To find out which pressure gives Si7SnC8 (Cm) a lattice parameter a of 21.212 Å, within 0.020 Å, we carry out a series of PET-OMat-S+D3(BJ) calculations in UPET 0.3.1. Calculations are available only at the following settings: 0, 3, 6 and 9 GPa.

We begin at 9 GPa and obtain 20.970 Å. With the result too low, we can rely on a simple physical fact: pressure usually shortens the lattice parameters. The setting that this suggests next is 6 GPa, and it gives 21.058 Å. A linear estimate from the last two points puts the target near 0.8 GPa, so we run at 0 GPa, the closest setting, and obtain 21.249 Å. The runs at 0 GPa and 6 GPa fall on either side of the target. A run at 3 GPa, between the two, gives 21.151 Å. Between 0 GPa and 3 GPa the result passes through 21.212 Å, but no available setting lies close enough to it. The best we can offer is 0 GPa, which gives 21.249 Å. If the results change linearly between the two settings, the target would be met at about 1.1 GPa.